Of 14 crystals that contain tellurium, one is sought whose band gap comes to 1.541 eV, within 0.090 eV. Each candidate is calculated in turn with HSE06+D3(BJ) in VASP. The crystal structures were relaxed with r2SCAN beforehand.

The table lists the known mean atomic mass of every candidate.

| candidate | structure | mean atomic mass (u) |
|---|---|---|
| CaTe4S | Cmcm | 97.09 |
| Zn5TeSeS3 | Imm2 | 62.97 |
| ZnCd2Te3 | Pm | 112.17 |
| ZnHgTeS | P3m1 | 106.41 |
| Hg2TeS | P-4m2 | 140.21 |
| Cd4TeSeS2 | P3m1 | 90.04 |
| Hg4TeSeS2 | P3m1 | 134.13 |
| ZnCd4HgTe6 | Pm | 123.43 |
| Zn3CdTeSe2S | Pmm2 | 78.27 |
| Mg4TeSeS2 | P3m1 | 45.99 |
| Hg3Te2Se | C222 | 155.99 |
| Zn2Cd2TeSe2S | Pmm2 | 84.15 |
| Mg5TeSeS3 | Imm2 | 42.43 |
| ZnCd3TeSe2S | Pm | 90.03 |

The search is guided by a trend seen in earlier results for crystals that contain tellurium: where the mean atomic mass is higher, the band gap is mostly smaller. First comes Hg4TeSeS2. Its band gap is 0.000 eV. This is too low, so the next candidate has a lower mean atomic mass: Zn3CdTeSe2S, at 78.27 u. It gives 1.867 eV. The last two results, joined by a straight line, call for a mean atomic mass near 88.02 u. Among those left, ZnCd3TeSe2S (90.03 u) is closest. It gives 1.314 eV. Drawing a straight line through the last two results gives a mean atomic mass of about 85.20 u. Zn2Cd2TeSe2S, with 84.15 u, lies nearest and yields 1.601 eV. This is the crystal that was looked for, and the search stops here.